Our target is a mean nearest-neighbour distance of 1.758 Å for ScB12 (Fm-3m), with a tolerance of 0.001 Å. The setting we vary is the biaxial strain in the (110) plane, and each run uses PBEsol in VASP. In this workflow the setting can take the values -2.25, -1.5, -0.75 and 0 % and nothing in between.

A first run at 0 % yields 1.767 Å. The next run uses -0.75 %. It was chosen because the value so far is too high and because stretching a crystal usually moves its atoms apart. The result is 1.758 Å. Since this is close enough to 1.758 Å, within the tolerance, no further runs are needed. The search took two runs in total.